At which strain along [100] under uniaxial stress does Ga3AlAs4 (I-42m) reach a minimum direct gap of 0.695 eV, within 0.008 eV? PBEsol calculations in GPAW 26.7.0 answer this. Only the settings 0, +1, +2 and +3 % are available for runs.

First, at 0 %, the result is 0.746 eV.

With the extreme setting the value is too high, which leaves settings on one side only. +2 % comes next and gives 0.638 eV.

The last two runs, joined by a straight line, point to about +0.9 %. At +1 %, the closest available, the result is 0.694 eV.

This meets the target: +1 % gives 0.694 eV, after three runs.

Each run described so far appears below, first to last.

| strain (%) | minimum direct gap (eV) |
|---|---|
| 0 | 0.746 |
| 2 | 0.638 |
| 1 | 0.694 |